Calculations with rigid-ion Morse in LAMMPS were made to find at which pressure the lattice parameter a of ZnSnO3 (R32) would come to 5.095 Å, with a tolerance of 0.006 Å. No settings other than 0, 5, 10 and 15 GPa could be used for the runs.

A first run was made at 0 GPa. It gave 5.182 Å. Because pressure usually shortens the lattice parameters, and the value up to this point was too high, 5 GPa was taken as the next setting. It yielded 5.132 Å. A straight line through the last two runs reached the target at about 8.7 GPa. The nearest available setting was 10 GPa, which gave 5.091 Å. This result met the target of 5.095 Å within the tolerance, which ended the search after three runs.